Problem: find the biaxial strain in the (0001) plane at which the mean nearest-neighbour distance of AlFeBi2O6 (R3) reaches 2.014 Å within 0.001 Å. The mean nearest-neighbour distance is calculated with PBEsol in VASP 6.6.1. Only the settings 0, +1, +2 and +3 % can be computed.

Starting at 0 %, the result is 1.996 Å. The current result is too low, and stretching a crystal usually moves its atoms apart. The search therefore moves to +1 %. Result: 2.002 Å. From the last two runs a linear estimate gives about +3.0 %, so the next run is at +3 %, the nearest setting to it. It returns 2.014 Å. The tolerance is met, and no further runs are needed. The search took three runs.